The aim is to find the biaxial strain in the (010) plane at which the strain normal to the plane of MgCd3Se2S2 (Amm2) reaches −2.2 %, within 0.2 %. This is determined by calculations with PBEsol in VASP 6.6.1. Calculations are available only at the following settings: -2.4, -1.2, +1.2 and +2.4 %.

A first calculation is carried out at −2.4 %. It gives 2.6 %. At this stage the result is too high. It is known that a crystal that is stretched in a plane usually gets thinner across it. The search therefore moves to −1.2 %, where the calculated value is 1.3 %. The straight line through the two latest results crosses the target at about +2.0 %. Accordingly, the next run is made at +2.4 %, the closest available setting. It gives −2.3 %. This value agrees with the target of −2.2 % within the tolerance, so no further run is required.

The table below lists each of the runs described above in the sequence in which they were carried out.

| strain (%) | normal strain (%) |
|---|---|
| −2.4 | 2.6 |
| −1.2 | 1.3 |
| 2.4 | −2.3 |